The task was to find the biaxial strain in the (0001) plane at which the band gap of MoTe3O12 (R-3) reached 1.566 eV, within 0.005 eV. This was answered with calculations using PBE in VASP. Runs were limited to -0.5, 0, +0.5 and +1 %, and the answer was sought among these settings only.

At 0 %, the first calculation gave 1.627 eV. Because the value was too high and one run could not tell the direction, the next run was placed at +0.5 %. It gave 1.596 eV. From the last two runs, a linear estimate placed the target near +0.98 %. We used the closest available setting, +1 %, and obtained 1.563 eV. The value fell within the tolerance around the target of 1.566 eV, which ended the search.